To find where the lattice parameter b of In2B2AsN3 (Cm) comes to 3.2448 Å, within 0.0060 Å, we vary the pressure and calculate each setting with PET-MAD-S 1.6 in UPET. We can compute the crystal only at 0, 2.5, 5, 7.5 and 10 GPa.

The search opens at 7.5 GPa with a result of 3.2721 Å. The current value is too high. It is known that pressure usually shortens the lattice parameters, so the search shifts to 10 GPa and finds 3.2483 Å. This result lies close enough to the target of 3.2448 Å, and the search ends after two runs.